### Setting the transverse strain of Zr2HfTiO8 (C222) by adjustment of strain along [001] under uniaxial stress

The task is to determine the strain along [001] under uniaxial stress at which the transverse strain of Zr2HfTiO8 (C222) reaches −0.702 %, within 0.070 %. This is addressed by calculations with PBEsol in the unnamed plane-wave code. Calculations are available only at the following settings: -1.6, -0.8, +0.8 and +1.6 %.

The starting point is −0.8 %. The result there is 0.341 %. The value so far is too high. Since a crystal that is stretched in one direction usually shrinks across it, the next run uses +1.6 %, which gives −0.674 %. This is within the tolerance of the target, and the search ends.